Among 10 crystals that contain molybdenum, a crystal is sought whose formation energy equals -0.505 eV/atom, within 0.040 eV/atom. Each candidate is calculated in turn with PET-OMat-S in UPET. The following table lists the mean nearest-neighbour distance of each candidate, known from earlier calculations.

| candidate | structure | mean nearest-neighbour distance (Å) |
|---|---|---|
| MoSn2 | P6_222 | 2.92 |
| Zr3Ru2MoSi3 | Amm2 | 2.59 |
| CuMo | R-3m | 2.67 |
| Ta4Mo2SiCN4 | Imm2 | 2.09 |
| Fe2Ni2Mo | C2/m | 2.43 |
| GaMo4Se4S4 | Cm | 2.39 |
| CoNi2Mo2Si4 | P3m1 | 2.35 |
| CuMo3 | Cu3Au type | 2.76 |
| VW2MoSi8 | P4/mmm | 2.58 |
| Mo2AlC | P6_3/mmc | 2.28 |

Previous results show a trend within crystals that contain molybdenum: a larger mean nearest-neighbour distance mostly goes with a higher formation energy. The search uses this to choose.

For the first candidate, CuMo, the formation energy comes out as 0.343 eV/atom. Because the last result is too high, Ta4Mo2SiCN4 is chosen next for its smaller mean nearest-neighbour distance, 2.09 Å. It yields -0.493 eV/atom. That crystal meets the target of -0.505 eV/atom, and the search stops here.